Finding a target minimum optical phonon frequency among crystals of space group R3m

To find, among 13 crystals of space group R3m, the one with a minimum optical phonon frequency of 34.8 cm⁻¹, within 3.0 cm⁻¹, I calculated the candidates one by one using PBE in GPAW. Each candidate's bulk modulus was already available from earlier calculations, and the table below lists them.

```
candidate   bulk modulus (GPa)
Y2Pt2SbAs                 99.6
HgZnTe2                   38.4
TiGe2SnO6                111.6
Si6SnC                    92.0
ZnHgTeS                   46.9
Si3Ge                     81.7
Al2SbAs                   56.5
SiSnC2                   158.7
ScTaPd2Sn2               119.1
In2AsP                    54.7
Li2AlGaGe2                53.5
ZnHgSe2                   48.5
GaAlSb2                   47.9
```

Among crystals of space group R3m, a higher bulk modulus has mostly gone with a higher minimum optical phonon frequency in earlier results, which helped decide which candidate to try.

The search began with Y2Pt2SbAs, at 54.8 cm⁻¹.

This was too high, which called for a lower bulk modulus. I chose Si3Ge at 81.7 GPa, and the result was 94.7 cm⁻¹.

Contrary to the rule of thumb, Si3Ge took the value further from the target, which shows that the bulk modulus does not decide everything. The search went on nonetheless. Being too high, the result pointed to a crystal with a lower bulk modulus. That was HgZnTe2, at 38.4 GPa, with a result of 28.0 cm⁻¹.

From a straight line through the last two results I estimated a bulk modulus of about 42.8 GPa, and ZnHgTeS, at 46.9 GPa, was the closest one still untried. Its result was 31.8 cm⁻¹.

This is therefore the crystal the search was meant to find, reached after four runs.